# Locating a target formation energy within crystals of three elements

Among 15 crystals of three elements, one with a formation energy of -1.7424 eV/atom, within 0.0900 eV/atom, is sought. The formation energy is calculated for one candidate at a time at the PBEsol level with GPAW 26.7.0.

The candidates are listed below together with their known mean atomic masses.

```
candidate  structure  mean atomic mass (u)
TaNbGa6         C2/m                  86.5
Mg2In3As3       P4mm                  77.2
CoNi2Sn      Heusler                  73.8
NbZnAu6       P4/mmm                 167.5
MnTeSe        P2_1/c                  87.2
MgZn4O5          I-4                  36.6
Ta2WC3          Cmcm                  97.0
Na3ScAs2        Cmmm                  44.0
Ge2SnO6           C2                  40.0
Mg5Co9P7         P-6                  41.4
BaSr3F8         C2/m                  46.0
Cs2CaCl4      I4/mmm                  64.0
ZrCdN2          R-3m                  57.9
Cd2AsI         P-6m2                 106.7
InSiPb      P6_3/mmc                 116.7
```

In previous results for crystals of three elements, the mean atomic mass and the formation energy tend to rise together, so a higher mean atomic mass is taken to indicate a higher formation energy when candidates are selected.

A value of -0.2118 eV/atom is obtained for MnTeSe, the first candidate.

The result lies above the target, and the next candidate is therefore Ge2SnO6, whose mean atomic mass is lower at 40.0 u. A value of -1.5516 eV/atom is obtained.

As the result is too high, MgZn4O5 is calculated next, its mean atomic mass of 36.6 u being lower. It yields -1.6948 eV/atom.

MgZn4O5 gives -1.6948 eV/atom and thus meets the target, so no further candidates are calculated after three runs.